## On the pressure required for a given density of Si5Sn2C (Cmm2)

For Si5Sn2C (Cmm2), the pressure is sought at which the density equals 4.111 g/cm³ within a tolerance of 0.008 g/cm³. The calculations are done with r2SCAN in VASP 6.6.1. The settings for which runs can be made are limited to 0, 1, 2, 3 and 4 GPa. Values between or beyond these cannot be calculated.

The initial calculation at 0 GPa yields 3.971 g/cm³. It is known that pressure raises the density. As the value so far is too low, the next setting lies on the side this indicates, and the run at 2 GPa gives 4.056 g/cm³. A linear estimate from the last two results places the target at about 3.3 GPa. The closest setting available, 3 GPa, gives 4.096 g/cm³. The change was in the right direction but too small. Moving further, to 4 GPa, gives 4.136 g/cm³. No available setting meets the target of 4.111 g/cm³. The neighbouring settings 3 GPa and 4 GPa bracket it, yet both results fall outside the tolerance. The nearest is 3 GPa, at 4.096 g/cm³, and linear interpolation between the two places the target at about 3.4 GPa.